The task is to find the thickness of a film with (110) faces at which the mean nearest-neighbour distance of AgSe (zinc blende) reaches 2.5465 Å, within 0.0004 Å. PBE calculations in the unnamed code provide the answer. The setup permits calculations at 6.3, 10.5, 14.8 and 19 Å and at no other settings.

At 10.5 Å, the first run yields 2.5422 Å. The value falls short of the target. A single run gives no direction, so we try 19 Å next and get 2.5472 Å.

The results at 10.5 Å and 19 Å fall on either side of the target, so we run 14.8 Å in between and obtain 2.5462 Å. This lies within the tolerance around the target of 2.5465 Å, so the search stops after three runs.

The following table collects all runs from this study in the order they were carried out.

```
thickness (Å)  mean nearest-neighbour distance (Å)
10.5                                        2.5422
19                                          2.5472
14.8                                        2.5462
```